Finding the share of Al replaced by In that gives GaAlN2 (P3m1) a target mean nearest-neighbour distance

At which share of Al replaced by In does the mean nearest-neighbour distance of GaAlN2 (P3m1) reach 1.91 Å, within 0.01 Å? Calculations with SevenNet-0+D3(BJ) in SevenNet answer this. Calculations are available only at the following settings: 0, 33.3, 66.7 and 100 %.

At 100 %, the result is 2.00 Å. Starting at an extreme setting gave a value above the target. The remaining candidates therefore all lie on one side, and 33.3 % is tried next. The result is 1.93 Å.

From the last two runs, a linear estimate gives about 14 %. The closest available setting, 0 %, yields 1.91 Å. This lies within the tolerance of the target, so the search ends after three runs.

The following table summarises each of these runs in the order in which they were made.

\begin{tabular}{lr}
\hline
share replaced (\%) & mean nearest-neighbour distance (Å) \\
\hline
100 & 2.00 \\
33.3 & 1.93 \\
0 & 1.91 \\
\hline
\end{tabular}